We want to know at which strain along [110] under uniaxial stress the Fermi velocity of TiNbN2 (P4/mmm) comes to 7.999 ×10⁵ m/s, give or take 0.007 ×10⁵ m/s. The calculations were done with PBE in VASP. Keep in mind that we can run it at -1, -0.5, 0, +0.5 and +1 %, and at no other setting.

I started at 0 %, which gave 8.046 ×10⁵ m/s.

That is too high, and from one run alone it isn't clear which way to go, so the second run was at +0.5 %. It gave 8.000 ×10⁵ m/s. This result is close enough to 7.999 ×10⁵ m/s, so no further runs are needed. The search took two runs in total.